## Search over biaxial strain in its plane for a specified band gap of ZrNCl (single layer)

The task is to find the biaxial strain in its plane at which the band gap of ZrNCl (single layer) reaches 1.78 eV, to within 0.02 eV. Calculations with PBEsol in VASP are used to answer it. Calculations can only be run at the following settings: -2.4, -1.2, 0, +1.2 and +2.4 %.

At -2.4 % the result is 2.03 eV.

Because the first setting was at the edge of the range and its value was too high, the remaining settings all lie in one direction. 0 % follows and returns 1.79 eV. This is within tolerance of the target, so the search ends after two runs.